### What strain along [010] under uniaxial stress gives SiSn (Cm) the volume per atom we want?

At which strain along [010] under uniaxial stress does the volume per atom of SiSn (Cm) reach 27.272 Å³, give or take 0.010 Å³? Calculations with SevenNet-0 in SevenNet can answer that. The choice is limited to the settings that can actually be calculated, namely -0.75, 0, +0.75 and +1.5 %.

At 0 %, the first calculation comes out at 27.200 Å³. With the current value too low, we can use a simple physical fact. Stretching a crystal usually gives it more volume. Following this, the search moves to +0.75 % and obtains 27.278 Å³. This is close enough to the target of 27.272 Å³, and the search stops. Interpolated between the runs, the precise point for 27.272 Å³ lies near +0.692 %.